**Matching a wanted band gap within a set of crystals of space group P3m1**

Here we have 10 crystals of space group P3m1. We want one whose band gap is 1.62 eV, give or take 0.08 eV. The runs use r2SCAN in VASP, one candidate at a time. We already have the volume per atom for all candidates from earlier calculations. They are listed below.

```
candidate,volume per atom (Å³)
AlGa2As3,22.8
GaN,13.5
Ga4AsP3,20.9
Y3AlN4,16.2
Al2GaP3,20.4
Al2InN3,12.1
In4Sb3N,30.0
Ga2SbP,24.4
Ga3AsP2,21.1
BeSnSb2,28.4
```

We choose the next candidate with a rule from earlier results. For crystals of space group P3m1, the band gap is mostly smaller when the volume per atom is larger. First we calculate Al2GaP3. Its band gap is 1.88 eV. This is too high. So we pick a crystal with a larger volume per atom: AlGa2As3, with 22.8 Å³. It gives 1.25 eV. The straight line through the last two results reaches the target at a volume per atom of about 21.4 Å³, and Ga3AsP2 (21.1 Å³) is closest among those left. It gives 1.62 eV. This crystal meets the target of 1.62 eV. The search ends after three runs.